**The strain along [0001] under uniaxial stress needed for a target volume per atom in Zn2SeS (R3m)**

We want the strain along [0001] under uniaxial stress at which Zn2SeS (R3m) has a volume per atom of 21.993 Å³, to within 0.020 Å³. To find it we run PW91 in GPAW at several settings. Runs are possible only at -1.2, 0, +1.2 and +2.4 %.

Starting point: 0 %, which gives 21.720 Å³.

The current result is too low. It helps to recall that stretching a crystal usually gives it more volume. Following that, we moved to +1.2 %, with a result of 21.861 Å³.

A straight line through the last two runs reaches the target at about +2.3 %. The nearest setting we can use is +2.4 %, and it gives 22.007 Å³.

This is within the tolerance, and the search is complete after three runs.